The task is to find the biaxial strain in the (001) plane that brings the volume per atom of VWO5 (Pmm2) to 13.632 Å³, within 0.050 Å³, using PBE in VASP. Here the choice is fixed in advance: a run is possible at 0, +1.5, +3 and +4.5 % and at no other setting.

At 0 %, the first calculation comes out at 12.921 Å³. Here is the reasoning. The value is too low, and stretching a crystal usually gives it more volume. Following that, we pick +1.5 % and get 13.263 Å³. Put a straight line through the last two results and it crosses the target around +3.1 %. The closest setting on offer is +3 %, which gives 13.611 Å³. That is within the tolerance, so we stop.